At which pressure does the density of ZnSnSb2 (I-42d) reach 5.93 g/cm³, within 0.02 g/cm³? We answer this with calculations using SCAN in VASP. Runs can be done at 0, 1, 2 and 4 GPa, and at no other setting.

Run 1 is at 0 GPa and gives 5.70 g/cm³. The next run uses 1 GPa and gives 5.81 g/cm³. This choice follows from two facts: the value so far is too low, and pressure raises the density. A straight line through the last two runs reaches the target at about 2.1 GPa. The nearest available setting is 2 GPa, and it gives 5.92 g/cm³. The value is close enough to the target of 5.93 g/cm³, so no further run is needed.